Screening crystals that contain boron for one particular Young's modulus

Which of 10 crystals that contain boron has a Young's modulus of 166.97 GPa, within 10.00 GPa? The Young's modulus is calculated with PET-MAD-S 1.6 in UPET, one candidate at a time.

Each candidate's mean nearest-neighbour distance is already known from past calculations. The table gathers them in one place.

| candidate | structure | mean nearest-neighbour distance (Å) |
|---|---|---|
| AlB2PN2 | I-4m2 | 1.776 |
| AlB3As2P2 | R3m | 2.076 |
| Mg2B | rutile | 2.354 |
| Ga3BP4 | P-43m | 2.160 |
| InBAsN | R3m | 1.833 |
| Ti3AlB2 | P6_3/mmc | 2.318 |
| Sc4AlGa2BN8 | P1 | 1.870 |
| TaV3B4 | Cm | 2.036 |
| WMoB4 | P-6m2 | 1.938 |
| Al5B2As5P2 | R3m | 2.272 |

Earlier results for crystals that contain boron show a pattern. Those with a larger mean nearest-neighbour distance mostly have a lower Young's modulus. That helps steer the search. We start with Mg2B. The calculation gives 80.00 GPa. The result is too low. The next pick is Al5B2As5P2, with a smaller mean nearest-neighbour distance of 2.272 Å. It returns 129.76 GPa. A straight line through the last two results puts the target at a mean nearest-neighbour distance of about 2.211 Å. Of the candidates left, Ga3BP4 comes nearest, at 2.160 Å. It gives 160.88 GPa. This crystal is the one the search was looking for.